Goal: an in-plane stress of -2.43 GPa for Si2Ge3Sn (Cc), within 0.20 GPa, by tuning the biaxial strain in the (001) plane. Calculations: PET-MAD-S 1.6 in UPET 0.3.1. I can only run the calculations at -1.5, -0.75, +0.75 and +1.5 %.

Starting at -0.75 %, I get -1.13 GPa. The current value is too high, and more stretching needs more tensile stress. That points me to -1.5 %, which came out at -2.36 GPa. Good enough: the result is within tolerance, and I made two runs in total.